### Identifying a crystal with a prescribed surface energy among films with (10-10) faces

Which of 15 films with (10-10) faces has a surface energy of 0.8 J/m², within a tolerance of 0.1 J/m²? To answer this, the surface energy of individual candidates is calculated in turn with PET-OMat-S in UPET 0.3.1.

Values of the mean nearest-neighbour distance, obtained in earlier calculations, are available for all candidates and are given below.

```
candidate          crystal structure    film  mean nearest-neighbour distance (Å)
FeGe(10-10)                   P6/mmm  15.8 Å                                 2.45
MgAl2AgAu2(10-10)              P-3m1   3.9 Å                                 2.64
Na2Pt(10-10)                P6_3/mmc  16.9 Å                                 2.81
MnTe(10-10)                NiAs type  14.6 Å                                 2.82
Ni(10-10)                        hcp  12.7 Å                                 2.44
FeNi(10-10)                     R-3m   5.8 Å                                 2.44
MgGaAu2(10-10)              P6_3/mmc   7.6 Å                                 2.69
Ga5InN6(10-10)                  P31m   4.9 Å                                 1.91
Zr2NbN3(10-10)                 P-3m1   8.3 Å                                 2.14
NiTe2(10-10)               CdI2 type   6.7 Å                                 2.53
ZrAlNi(10-10)                  P-62m  11.8 Å                                 2.55
ZrSiC2(10-10)                 P6_3mc  11.4 Å                                 1.95
SiGe5C6(10-10)                  P31m   4.8 Å                                 1.70
PtSn(10-10)                NiAs type  14.3 Å                                 2.74
Al5GaN6(10-10)                  P31m   4.7 Å                                 1.84
```

Earlier results for films with (10-10) faces show that those with a larger mean nearest-neighbour distance mostly have a lower surface energy. This tendency guides the choice of candidates here. The search begins with Zr2NbN3(10-10), for which the calculation gives 2.2 J/m². This value is too high, so a crystal with a larger mean nearest-neighbour distance is considered next: MnTe(10-10), whose mean nearest-neighbour distance is 2.82 Å. It gives 0.4 J/m². Drawing a straight line through the two most recent results, the target corresponds to a mean nearest-neighbour distance of roughly 2.67 Å. Among the candidates left, MgGaAu2(10-10), with 2.69 Å, lies closest, and its calculation gives 1.0 J/m². Linear estimation from the two latest results indicates a mean nearest-neighbour distance of about 2.73 Å. Of those remaining, PtSn(10-10) (2.74 Å) is the nearest, and it gives 0.8 J/m². The result matches the target of 0.8 J/m² within the tolerance, so this crystal is identified as the one sought.